Which of 12 crystals that contain lithium has a band gap of 2.8 eV, within 0.2 eV? We calculate the band gap with MS2 in GPAW 26.7.0, one candidate at a time. The structures come from an earlier relaxation with PBE.

Our starting point is the mean atomic mass of each candidate, listed below.

| candidate | structure | mean atomic mass (u) |
|---|---|---|
| Li2CN2 | I4/mmm | 11 |
| LiGaO2 | Pna2_1 | 27 |
| Na2LiSbI6 | P4/m | 94 |
| NaLiTaNbO6 | R3 | 40 |
| Cs4LiAgBi2 | C2/m | 133 |
| LiAlSiGeO6 | C2 | 23 |
| Li2TaNbO6 | C2 | 38 |
| LiSc2Ga2 | P4/mbm | 47 |
| NaLiS2 | P-6m2 | 24 |
| Li6Br3N | I4/m | 30 |
| LiGaSe2 | R3m | 59 |
| LiGaTe2 | I-42d | 83 |

The choice follows a trend seen in earlier results for crystals that contain lithium. Those with a higher mean atomic mass mostly have a smaller band gap.

1. First we calculate Li2CN2, which gives a band gap of 3.8 eV.
2. Since the value lies above the target, we move to a higher mean atomic mass and take Li6Br3N, at 30 u. It yields 2.7 eV.

After two runs, Li6Br3N reaches 2.7 eV and meets the target.